For AlGaIn2S6 (P-6m2), we look for the pressure at which the band gap comes to 1.18 eV, within 0.01 eV. Each run is a calculation with HSE06@PBE in GPAW. These calculations start from structures that had been relaxed with PBE, not with the method used for the values themselves. Calculations are available only at the following settings: 0, 0.5, 1 and 2 GPa.

We start at 1 GPa and obtain 1.10 eV. This is too low, and a single run does not show which way to go. So a second run is made at 0.5 GPa. It gives 1.05 eV. A linear estimate from the last two runs puts the target at about 1.80 GPa. The nearest setting we can use is 2 GPa, and it gives 1.18 eV. This lies close enough to the target, and we stop here.